We want the pressure at which ZnCd2PbSe4 (P3m1) has a lattice parameter c of 14.803 Å, give or take 0.020 Å. I used PBE in VASP to find it. Any run would have to use one of 0, 1.5, 3, 4.5 and 6 GPa.

I started at 0 GPa. That gives 15.154 Å. Right now the value is too high. Since pressure usually shortens the lattice parameters, I moved to 3 GPa. The value there is 14.936 Å.

A straight line through the last two runs reaches the target at about 4.8 GPa. The nearest available setting is 4.5 GPa, which gives 14.866 Å. Drawing a straight line through the last two points puts the target near 5.8 GPa. The nearest setting I can use is 6 GPa. It gives 14.815 Å. That result meets the target within the tolerance. No further runs are needed.